Finding the biaxial strain in the (110) plane at which In3SbP2 (I-4m2) reaches a target volume per atom

The question here is at which biaxial strain in the (110) plane the volume per atom of In3SbP2 (I-4m2) reaches 28.26 Å³, within 0.02 Å³. Calculations with r2SCAN in the unnamed code are used to answer it. Within this work, runs are possible at -1.5, -1, -0.5 and 0 % and at no other settings.

A first run is made at 0 % and gives 28.69 Å³. It is known that stretching a crystal usually gives it more volume. With the present value too high, the next run therefore uses -0.5 %, which yields 28.55 Å³. The last two runs, joined by a straight line, place the target at about -1.54 %. At -1.5 %, the nearest setting to that, the result is 28.27 Å³. The tolerance is satisfied at this point, which concludes the search.

The complete set of runs, arranged in the order in which they were made, is given in the table that follows.

| strain (%) | volume per atom (Å³) |
|---|---|
| 0 | 28.69 |
| -0.5 | 28.55 |
| -1.5 | 28.27 |